At what strain along [0001] under uniaxial stress does the minimum direct gap of Si3Ge3N8 (R3) come to 2.85 eV, within 0.01 eV? Calculations with PBE in VASP answer this. The available settings are limited to -0.75, 0, +0.75 and +1.5 %.

At 0 %, the first calculation yields 2.91 eV. Since the value is too high and one run shows no direction, we add a run at +1.5 %. It comes out at 2.79 eV. The last two runs, joined by a straight line, put the target at roughly +0.75 %. At +0.75 %, the closest setting to that, the result is 2.86 eV. This is close enough to the target, and no further runs are needed.